## Tuning the band gap of SiS2 (CdI2 type) by shear strain between [0001] and [1-100]

At which shear strain between [0001] and [1-100] does the band gap of SiS2 (CdI2 type) reach 2.26 eV, within 0.01 eV? We answered this with calculations using HSE06+D3 in VASP 6.6.1. Calculations are available only at 0, +2.25, +4.5 and +6.75 %, so the answer is limited to these settings.

At +4.5 %, the starting point, the result is 2.20 eV. Since the value is too low and one run cannot tell which way to go, we checked +6.75 % as well and found 2.16 eV.

The value moved away from the target, and the next run was therefore at +2.25 %, on the opposite side. It gives 2.23 eV. By a linear estimate from the last two results the target lies near +0.3 %, so the next run was at 0 %, the closest available, giving 2.26 eV. This is within the tolerance, which ends the search after four runs.

Taken together, the runs described above are shown in the table below in the sequence in which they were done.

| strain (%) | band gap (eV) |
|---|---|
| 4.5 | 2.20 |
| 6.75 | 2.16 |
| 2.25 | 2.23 |
| 0 | 2.26 |